# Search over biaxial strain in its plane for a target minimum direct gap in SnO (single layer)

Which biaxial strain in its plane gives SnO (single layer) a minimum direct gap of 2.650 eV, within 0.010 eV? Runs with PBEsol in VASP are used to find it. Runs are available only at -1.6, -0.8, 0, +0.8 and +1.6 %.

Starting at +0.8 %, the calculation gives 2.834 eV. The value exceeds the target. With only one run the direction is unclear. At 0 %, the second run gives 2.775 eV. From a straight line through the last two runs, the target lies at about -1.69 %. At -1.6 %, the nearest setting, the result is 2.656 eV. The target of 2.650 eV is reached within the tolerance. The search ends here after three runs.

The following table gives every run from the text above. The rows follow the order of the runs.

```
strain (%)	minimum direct gap (eV)
0.8	2.834
0	2.775
-1.6	2.656
```